Which of 14 crystals of space group R3m has a band gap of 0.97 eV, within 0.10 eV? Candidates are calculated one at a time with r2SCAN in the unnamed plane-wave code. Before these calculations, each structure was relaxed with PBEsol.

Candidates and their known mean atomic mass:

| candidate | mean atomic mass (u) |
|---|---|
| Mg2Zn3S5 | 40.5 |
| HfTa7C5 | 115.8 |
| MnZnSeS | 57.8 |
| SiGeSn2 | 84.5 |
| Mg2Zn3Se5 | 64.0 |
| MgMnSeS | 47.6 |
| Al4SbP3 | 40.3 |
| Ti3CO8 | 23.6 |
| SiGe4SnN8 | 39.2 |
| Mg2Zn3Te5 | 88.3 |
| Ti2Al3Co3 | 44.2 |
| Ti2CoCuSb2 | 77.0 |
| Ti2Cr2MoN5 | 36.6 |
| ScZnAlO4 | 28.8 |

Among crystals of space group R3m, earlier results show that a higher mean atomic mass mostly goes with a smaller band gap. This guides the choice of candidates.

Run 1: SiGe4SnN8, giving 2.03 eV. Too high. A candidate with a higher mean atomic mass is next, MnZnSeS (57.8 u), which gives 0.17 eV. The last two results give a linear estimate of about 49.8 u for the mean atomic mass, so MgMnSeS, at 47.6 u, is next. It gives 1.03 eV. The search stops here, since this crystal matches 0.97 eV.